The mean nearest-neighbour distance of Hg2P3Cl (C2/c) should reach 2.4147 Å within 0.0004 Å. The strain along [100] under uniaxial stress is varied to find the point. Method: PET-OMAD-S, program: UPET 0.3.1. The available settings are -0.8, 0, +0.8 and +1.6 %. No others can be run.

Run 1, at 0 %: 2.4091 Å. Current value: too low. Since stretching a crystal usually moves its atoms apart, the search moves toward +0.8 %. The run at +0.8 % gives 2.4120 Å. Drawing a straight line through the two latest runs points to about +1.54 %. So the next run is at +1.6 %, which gives 2.4148 Å. The value is within the tolerance. The target was 2.4147 Å. Runs made: three runs.